### Matching a set band gap within a group of crystals of three elements

Calculations with PBEsol+D3 in GPAW 26.7.0 search 16 crystals of three elements for a band gap of 8.415 eV, within 0.200 eV. One candidate is calculated at a time. The calculations used structures relaxed beforehand with HSE06. The table below gives the known mean atomic mass of every candidate.

| candidate | structure | mean atomic mass (u) |
|---|---|---|
| BaLi2O2 | I4_1/amd | 36.64 |
| MgPbP2 | I-42d | 73.36 |
| Bi2SO2 | I4/mmm | 96.40 |
| AlCuTe2 | I-42d | 86.43 |
| ZnSnAs2 | I-42d | 83.48 |
| Al3InP4 | Amm2 | 39.96 |
| Bi2TeO2 | I4/mmm | 115.51 |
| Si3Sn3N8 | Pm | 39.46 |
| GaCuS2 | I-42d | 49.35 |
| Li2SnF6 | P321 | 27.40 |
| ZnSnO3 | R3c | 46.42 |
| Al3GaP4 | Amm2 | 34.32 |
| InAgO2 | R-3m | 63.67 |
| BaCu2O2 | I4_1/amd | 59.28 |
| Li2SiF6 | P321 | 17.33 |
| GaAgO2 | R-3m | 52.40 |

Among crystals of three elements, a higher mean atomic mass mostly goes with a smaller band gap, according to earlier results. The search made use of this.

The search begins with MgPbP2, which gives 0.419 eV.

The result is below the target. So the next candidate has a lower mean atomic mass: Li2SiF6, at 17.33 u. It gives 8.348 eV.

The crystal meets the condition. The search took two runs.